This section determines, by PBEsol calculations in the unnamed plane-wave code, the share of Hg replaced by Zn that brings the mean nearest-neighbour distance of Hg3SeS2 (Cm) to 2.398 Å with a tolerance of 0.008 Å. Runs may be carried out at 0, 33.3, 50, 83.3 and 100 %, and at no other settings.

At 33.3 %, the starting point, the result is 2.414 Å. That is too high, but which way to go is not yet known from one run. A trial at 0 % gives 2.559 Å. The change was in the wrong direction. A run on the opposite side, at 50 %, gives 2.395 Å. That lies within tolerance of the target of 2.398 Å, and the search stops after three runs.

All runs discussed in this section are collected in the table below, in chronological order.

| share replaced (%) | mean nearest-neighbour distance (Å) |
|---|---|
| 33.3 | 2.414 |
| 0 | 2.559 |
| 50 | 2.395 |